**Search over biaxial strain in the (100) plane for a target in-plane stress in SiS2 (Ibam)**

Below, the biaxial strain in the (100) plane is varied for SiS2 (Ibam) until its in-plane stress lies within 0.2 GPa of 1.1 GPa. The calculations were done in CP2K with LDA. Results can be looked up for the settings -2.4, -1.2, +1.2 and +2.4 %, but not for any intermediate setting.

The search begins with a run at -2.4 %. The result is -2.1 GPa.
We know that more stretching needs more tensile stress. With the value too low, the next run uses +1.2 % and gives 1.0 GPa.
This is within the tolerance, so the search stops here.